### Determination of the thickness of a film with (110) faces that gives MoSiGe (I4mm) a specified work function

The task is to determine the thickness of a film with (110) faces at which the work function of MoSiGe (I4mm) reaches 4.237 eV, within 0.005 eV. This is addressed by calculations with r2SCAN in the unnamed code. Calculations are available only at the following settings: 4.6, 6.9, 9.2 and 11.5 Å.

The search begins at 6.9 Å, which gives 4.194 eV. This is below the target. As a single run does not show in which direction to move, a second run is made at 9.2 Å. It gives 4.192 eV. The result moved away from the target, so the direction is reversed. At 4.6 Å, the value is 4.237 eV. This is within the tolerance of the target, and the search ends.